This section searches 11 crystals of space group R-3m for a maximum zone-centre phonon frequency without LO shift of 277.72 cm⁻¹ ± 20.00 cm⁻¹. Calculations use PBEsol in VASP, one candidate at a time. For each candidate, the mean nearest-neighbour distance from earlier calculations is listed below.

| candidate | mean nearest-neighbour distance (Å) |
|---|---|
| BaSnTe2 | 3.274 |
| CsYSe2 | 3.035 |
| ZnCN2 | 1.466 |
| LiCu3O2 | 1.820 |
| GaCuSe2 | 2.323 |
| CsYTe2 | 3.244 |
| KBiTe2 | 3.228 |
| CsYS2 | 2.917 |
| KGdO2 | 2.444 |
| Ca2AsI | 3.004 |
| KCd4P3 | 2.676 |

Trend used for selection, valid for crystals of space group R-3m: a larger mean nearest-neighbour distance usually goes with a lower maximum zone-centre phonon frequency without LO shift, according to earlier results.

1. For KGdO2, the first candidate, the calculation gives 461.97 cm⁻¹.
2. This is too high, so a crystal with a larger mean nearest-neighbour distance is next: KCd4P3, with 2.676 Å. It gives 268.48 cm⁻¹.

This is the crystal being searched for, and the search ends.